Using PBEsol in VASP, we search for the strain along [111] under uniaxial stress at which the transverse strain of BaTiO3 (cubic perovskite) equals -0.49 % within 0.06 %. The available runs cover -3, -1.5, +1.5 and +3 %, and no other settings.

The first run, at +3 %, gives -0.60 %. So far the value is too low. Since a crystal that is stretched in one direction usually shrinks across it, the next run uses -1.5 %, which gives 0.33 %. The target lies between the results at -1.5 % and +3 %, so the next run is at +1.5 %, between the two. It gives -0.31 %. Between +1.5 % and +3 % there is no other setting to try, and the target of -0.49 % falls between their results. Neither result is within the tolerance. We report +3 % as the closest, with -0.60 %, and note that a straight line between the two results crosses -0.49 % at about +2.4 %.